Which strain along [1-100] under uniaxial stress brings the density of ZrHfCN (P3m1) to 10.077 g/cm³, within 0.010 g/cm³, can be answered with r2SCAN calculations in VASP 6.6.1, and that is what was done here. Only -2.4, -1.2, 0, +1.2 and +2.4 % are available as settings for the runs.

A first calculation at 0 % comes out at 9.982 g/cm³. Because stretching a crystal usually lowers its density, a result that is too low points toward −2.4 %. Running that setting gives 10.117 g/cm³. Drawing a straight line through the two most recent points puts the target near −1.7 %, so the next run is at −1.2 %, the closest setting available, and it yields 10.050 g/cm³. The search ends without a match. Between −2.4 % and −1.2 %, two adjacent settings, the result passes through 10.077 g/cm³, but neither falls within the tolerance. The nearer of the two is −1.2 %, giving 10.050 g/cm³, and a linear estimate places the target near −1.7 %.